### The biaxial strain in the (100) plane that brings Hf2CoNi3Si4 (C222) to a chosen maximum atomic spin moment

This search looks for the biaxial strain in the (100) plane that gives Hf2CoNi3Si4 (C222) a maximum atomic spin moment of 0.574 μB, within 0.004 μB. Each run is a calculation with PBE in VASP 6.6.1. The calculations could be run only at -2.25, -1.5, -0.75 and 0 %.

The search begins at -2.25 %, which gives 0.470 μB. Starting at one end of the range gave a value below the target. The search can now only go in one direction. It continues with -1.5 %. The result there is 0.542 μB. The change went the right way without arriving. So the next run moves on to 0 %. It returns 0.583 μB. Between -1.5 % and 0 %, the value crosses the target. The next step is -0.75 %, within that interval. It returns 0.574 μB. That is within the tolerance, so the search ends here.